### Crystal selection by band gap among crystals of space group P-43m

Objective: identify which of 10 crystals of space group P-43m has a band gap of 1.340 eV, within 0.100 eV. The band gap is calculated for one candidate at a time with PBEsol in PySCF. Atomic positions and cell parameters were taken from a preceding r2SCAN relaxation.

The following table gives the mean atomic mass of every candidate, which is available in advance.

\begin{tabular}{lr}
\hline
candidate & mean atomic mass (u) \\
\hline
SnC7 & 25.3 \\
In4Bi3Sb & 151.0 \\
GaB3N4 & 19.8 \\
GaIn3As4 & 89.2 \\
Ga3InAs4 & 78.0 \\
GaAl3N4 & 25.8 \\
Ga4SbP3 & 61.7 \\
Si5Ge3 & 44.8 \\
In4BiSb3 & 129.2 \\
Sn7C & 105.4 \\
\hline
\end{tabular}

The choice is guided by earlier results for crystals of space group P-43m: in these, the band gap is mostly smaller where the mean atomic mass is higher.

Run 1, GaAl3N4: 3.328 eV. Since the value exceeds the target, the search moves to a higher mean atomic mass. GaIn3As4, at 89.2 u, gives 0.000 eV. Linear estimate: target at mean atomic mass ≈ 63.7 u. Nearest remaining candidate: Ga4SbP3, mean atomic mass 61.7 u. Result: 0.307 eV. To raise the result, Si5Ge3 is chosen, whose mean atomic mass is lower (44.8 u). Its value is 0.358 eV. Outcome: no match. Expected range of mean atomic mass, derived from the results so far and the search rule: 25.8 u to 44.8 u. Untried candidates within this range: none. Closest computed value: 0.358 eV, for Si5Ge3. Runs performed: four runs.